Calculations with r2SCAN in the unnamed plane-wave code show at which strain along a shortest lattice vector under uniaxial stress the mean nearest-neighbour distance of V2O5 (single layer) comes to 1.680 Å, within 0.001 Å. Only the settings -1.5, 0, +1.5 and +3 % are available for runs.

At 0 %, the first run yields 1.683 Å.

A value that is too high calls for a change of setting. Since stretching a crystal usually moves its atoms apart, the change went toward -1.5 %. This gave 1.680 Å. The value falls within the tolerance. The search took two runs in all.